The aim is the pressure giving TaAl2Ni (I4/mmm) a volume per atom of 14.17 Å³, within 0.03 Å³, found by PBEsol calculations in VASP. Results are available solely for 0, 1.5, 3, 4.5 and 6 GPa.

The search starts at 0 GPa, with 14.43 Å³. The result is too high, and because pressure lowers the volume per atom, the correction points toward 3 GPa. The run there gives 14.17 Å³. The target of 14.17 Å³ is thus met within the tolerance.